At which pressure does LuTaO4 (P-4m2) attain a minimum direct gap of 2.557 eV, within 0.007 eV? The question was addressed by a series of PBE calculations in VASP. Runs can be carried out at 0, 5, 10, 15 and 20 GPa and at no other settings.

At 15 GPa, the first calculation yielded 2.670 eV.

Being above the target, this value calls for a second run to show which way to go. At 20 GPa, 2.556 eV was obtained. The required value of 2.557 eV is reproduced within the tolerance. No further settings were tried.